# Finding the strain along [110] under uniaxial stress that sets the volume per atom of InCuSe2 (I-42d)

Which strain along [110] under uniaxial stress brings the volume per atom of InCuSe2 (I-42d) to 24.60 Å³ within 0.01 Å³? Runs with PBE+D4 in CP2K answer this. We can only run the calculations at 0, +0.8, +1.6 and +2.4 %.

A first calculation at 0 % returns 24.56 Å³. Because stretching a crystal usually gives it more volume, a result that is too low calls for a move toward +0.8 %. That run gives 24.60 Å³. This is within the tolerance, so the search ends.